For CdSe (zinc blende), which strain along [111] under uniaxial stress gives a volume per atom of 28.65 Å³, within 0.01 Å³? Each run is a PBEsol calculation in SIESTA 5.4.2. The calculations can be done at 0, +0.75, +1.5 and +2.25 % and at no other setting.

At 0 %, the first run gives 28.44 Å³. Because stretching a crystal usually gives it more volume and the current value is too low, the next setting to try is +0.75 %. This yields 28.50 Å³. From the last two runs, a straight line puts the target at about +2.63 %. At +2.25 % the value is 28.65 Å³. The target was 28.65 Å³. This result is within the tolerance, so the search ends.